We search 16 crystals of space group P2_1/c for a formation energy of -1.2353 eV/atom, within 0.1000 eV/atom. Candidates are calculated one by one with PBEsol in Quantum ESPRESSO 7.5.

We already know the mean nearest-neighbour distances from earlier calculations. They are:

| candidate | mean nearest-neighbour distance (Å) |
|---|---|
| Ag3O4 | 2.0339 |
| NaSb | 3.0305 |
| HfWO4 | 2.0075 |
| La2MgTiO6 | 2.0532 |
| SnSiO4 | 1.8204 |
| TiMnS4 | 2.2975 |
| KAuCl4 | 2.4379 |
| BaPTe3 | 2.6401 |
| TaIrO4 | 2.0155 |
| CoCuTe4 | 2.5658 |
| HfTaO4 | 2.0261 |
| BaPS3 | 2.2592 |
| HfSnO4 | 2.0678 |
| Ca2ZrHfTe6 | 2.9048 |
| CdP4 | 2.2703 |
| TaNO | 2.0158 |

A guide for crystals of space group P2_1/c: when the mean nearest-neighbour distance is larger, the formation energy is mostly higher. Earlier results show this.

TaNO is tried first. Its formation energy is -2.0665 eV/atom. The result falls short of the target, so a larger mean nearest-neighbour distance is needed. TiMnS4 has 2.2975 Å and gives -0.7633 eV/atom. Assuming a straight line through the last two results, the target lies at a mean nearest-neighbour distance of about 2.1955 Å. We pick BaPS3, whose mean nearest-neighbour distance of 2.2592 Å is closest, and get -1.2318 eV/atom. This crystal fits. No further candidate is needed.